## Finding a target elastic constant C11 among crystals of two elements

In this exercise I search 11 crystals of two elements for an elastic constant C11 of 78.0 GPa, within 10.0 GPa, calculating one candidate at a time with MACE-MPA-0 in MACE 0.3.16. From earlier calculations I already know the volume per atom of every candidate:

```
candidate  structure  volume per atom (Å³)
Al2Rh         P4/mmm                  16.8
InNi       CsCl type                  15.6
CuAu7          Fm-3m                  17.5
SiGe11          P3m1                  23.1
Fe3Ni2          R-3m                  11.7
TiCu         WC type                  14.5
CuCl        wurtzite                  20.1
Al5Ni           R-3c                  14.7
NbRu          P4/mmm                  16.0
Ge4Pb          I-4m2                  26.6
SiSe2         P3_221                  26.3
```

Among crystals of two elements, earlier results show that a larger volume per atom mostly comes with a lower elastic constant C11. So I use the volume per atom to decide which candidate to try.

The first candidate is NbRu, and its elastic constant C11 comes out as 326.1 GPa.

I need a lower value, so I go to a crystal with a larger volume per atom. For Ge4Pb, with 26.6 Å³, I get 84.2 GPa.

This is the crystal I was looking for, so the search ends after two runs.